The question here is at which pressure the lattice parameter c of Co8SiGe3 (P-6m2) reaches 9.8078 Å, within 0.0060 Å. I answered it with r2SCAN calculations in VASP. Runs are possible only at the following settings: 0, 2.5, 5 and 7.5 GPa.

The search begins at 0 GPa. Here the result is 9.8478 Å. So far the result is too high. Since pressure usually shortens the lattice parameters, the next setting should be 2.5 GPa. The run with 2.5 GPa gives 9.8049 Å. This value is close enough to 9.8078 Å. No further runs are needed. Interpolation between the runs suggests that 9.8078 Å is reached exactly at about 2.33 GPa.